A target band gap of 5.75 eV for KF (rock salt), within 0.02 eV, is approached by varying the biaxial strain in the (111) plane, with each run computed using PBE in VASP. No settings other than 0, +1.2, +2.4 and +3.6 % were available for the calculations.

The first run, at 0 %, gives 5.94 eV. The value from the first run at an extreme setting was found to be too high, which left settings on one side only. +1.2 % was taken next and gave 5.86 eV.

From a straight line through the two most recent results, the target is expected at about +2.9 %. At +2.4 %, the nearest available setting, 5.78 eV is obtained. The direction is confirmed but the distance is too short, so the next run is placed at +3.6 %. It results in 5.70 eV. No setting meets the tolerance. The neighbouring settings +2.4 % and +3.6 % give results either side of the target of 5.75 eV, but neither lies close enough. The nearer is +2.4 %, with 5.78 eV, and a straight line between the two results reaches 5.75 eV at about +2.9 %.